Calculations with PBEsol in FLEUR search 10 crystals that contain fluorine for a minimum direct gap of 1.37 eV, within 0.20 eV. One candidate is calculated at a time. All structures were first relaxed with LDA. The values were then calculated on these structures.

Each candidate's mean atomic mass is known beforehand, as listed below.

```
candidate    structure  mean atomic mass (u)
Ba2ScGaO4F2     I4/mmm                    49
NaF          rock salt                    21
SrF2          fluorite                    42
Cs2NaYF6         Fm-3m                    49
NaBrF           I4/mmm                    41
Cs2YAgF6         Fm-3m                    58
BaCuSeF         P4/nmm                    75
Cd2HgF6           Immm                    60
KF           rock salt                    29
BaCuTeF         P4/nmm                    87
```

The search was guided by earlier results for crystals that contain fluorine. In these, the minimum direct gap is mostly smaller where the mean atomic mass is higher.

Cd2HgF6 is calculated first. Its minimum direct gap comes out as 1.93 eV. The value is too high. The search moves to a higher mean atomic mass. BaCuSeF, with 75 u, gives 1.30 eV. This crystal is the one sought. The search needed two runs in total.